Tuning the lattice parameter a of PbS (rock salt) by pressure

We search for the pressure that brings the lattice parameter a of PbS (rock salt) to 5.95 Å. The tolerance is 0.01 Å. All runs use SevenNet-0 in SevenNet. The runs are limited to 0, 1.5, 3 and 4.5 GPa.

The first run, at 0 GPa, gives 6.01 Å. The value so far is too high. We know that pressure usually shortens the lattice parameters. This points to 3 GPa as the next setting. It gives 5.90 Å. A linear estimate from the last two runs points to about 1.6 GPa. We run at 1.5 GPa, the closest setting available. The result is 5.95 Å. This falls within the tolerance of the target value, 5.95 Å. The search ends after three runs.